In this protocol the mean nearest-neighbour distance of 12 crystals of space group Cmcm is calculated one crystal after the other with LDA in SIESTA until one of them reaches 2.87 Å within 0.05 Å. To guide the search, we use the mean atomic mass, which is known for each candidate and is shown below.

| candidate | mean atomic mass (u) |
|---|---|
| PbS | 120 |
| MoB | 53 |
| MoSe3 | 83 |
| PbTe | 167 |
| CaSO4 | 23 |
| Ge3Sn | 84 |
| BaSO4 | 39 |
| Sc3Fe2Si3 | 41 |
| ZrPb2 | 169 |
| Al3Sb2As | 67 |
| CaSi | 34 |
| PbSe | 143 |

The choice of candidate follows a trend seen in earlier results for crystals of space group Cmcm: where the mean atomic mass is higher, the mean nearest-neighbour distance is mostly larger as well.

1. The search starts with CaSO4, whose mean nearest-neighbour distance is calculated to be 1.62 Å.
2. This is too low, so the next candidate should have a higher mean atomic mass. We choose PbTe, whose mean atomic mass is 167 u, and obtain 3.02 Å.
3. By a straight line through the last two results, the target lies near a mean atomic mass of 152 u. PbSe comes closest among the rest (143 u) and gives 2.84 Å.

That agrees with the target of 2.87 Å closely enough, so this is the crystal in question, and the search stops.